The minimum direct gap of ZrHf3O8 (Amm2) is to be brought to 4.36 eV, within 0.03 eV, by adjusting the biaxial strain in the (001) plane. All runs use PBEsol in CP2K 2026.2. The structures used here are those obtained from an earlier relaxation with r2SCAN. Calculations are available only at the following settings: 0, +1, +2 and +3 %.

Starting at 0 %, the value obtained is 4.56 eV.

An extreme setting was used for the first run, and the resulting value exceeded the target. The remaining settings all lie on one side of it. Of these, +1 % came next and gave 4.37 eV.

The target is thereby reached within the tolerance, which ends the search after a total of two runs.